**Finding the biaxial strain in the (0001) plane that gives Sn3Pb4Se2S5 (R3m) a specified volume per atom**

This problem asks for the biaxial strain in the (0001) plane that brings the volume per atom of Sn3Pb4Se2S5 (R3m) to 26.70 Å³, within 0.04 Å³. Each run is a PBE calculation in VASP. Only the settings -3, -2, -1 and 0 % are available for the runs.

At -2 %, the first calculation yields 26.44 Å³. The current value is too low. It is known that stretching a crystal usually gives it more volume, so the search continues with -1 %, which yields 26.73 Å³. The target is thus met within the tolerance, and the search concludes after two runs.